At which strain along [100] under uniaxial stress does the mean nearest-neighbour distance of Cu2SiS3 (Cmc2_1) reach 2.1547 Å, within 0.0005 Å? We answer this with LDA calculations in CP2K. Settings available for runs: -2, -1, 0, +1 and +2 %. Intermediate values are not covered.

The search begins at 0 %, with a result of 2.1522 Å.

Stretching a crystal usually moves its atoms apart. With the value so far too low, the search continues at +2 %, which yields 2.1571 Å.

A straight line through the two latest runs hits the target near +1.0 %, so the next run is at +1 %. It gives 2.1546 Å.

This is within the tolerance, so the search ends.